### Finding the thickness of a film with (010) faces for a set minimum direct gap in MgCd2Te2Se (Cm)

Here, HSE06@PBE calculations in GPAW locate the thickness of a film with (010) faces that gives MgCd2Te2Se (Cm) a minimum direct gap of 3.0 eV to within 0.1 eV. The calculations use crystal structures relaxed beforehand with another method, r2SCAN. Only the settings 4.5, 6.7, 9 and 11.2 Å are available for this search.

Starting at 9 Å, the calculation gives 2.5 eV. The result lies below the target. A second run at 11.2 Å shows the direction and gives 2.4 eV. The last step went the wrong way, so the next run lies on the other side, at 6.7 Å. It gives 2.6 eV. Continuing the same way, the search tries 4.5 Å, which yields 3.0 eV. The search stops at 4.5 Å, which gives 3.0 eV and so meets the target. It needed four runs.